Which of 11 crystals that contain indium has a minimum direct gap of 0.745 eV, within 0.070 eV? The minimum direct gap is calculated for one candidate at a time with LDA in CP2K 2026.2. Structures were relaxed beforehand with PBE. The mean atomic mass of each candidate is already known and listed below.

```
candidate     structure  mean atomic mass (u)
ZnIn2Se4            I-4                  87.3
Ga2InN3          P6_3mc                  49.4
Al5InN6             R32                  27.8
Al3InAs4            R3m                  61.9
GaInTeSe             C2                  97.8
AlGaInN3             Cm                  42.3
YAl2InO6            R32                  35.4
Al3In4BN8            Cm                  41.4
Mg2GaInO5      P6_3/mmc                  34.8
Mg2AlGaIn2O8         Pm                  35.9
Al2Ga3InAs6          C2                  69.0
```

Within crystals that contain indium, the minimum direct gap is mostly smaller where the mean atomic mass is higher. Earlier results show this trend. It guides which candidate comes next.

The first candidate is Al2Ga3InAs6. Its minimum direct gap comes out at 0.305 eV. Too low. Ga2InN3 is chosen next for its lower mean atomic mass of 49.4 u. The result is 0.445 eV. This is too low. A crystal with a lower mean atomic mass is next: Al3In4BN8, with 41.4 u. It gives 0.759 eV. This crystal is the one sought. The search ends.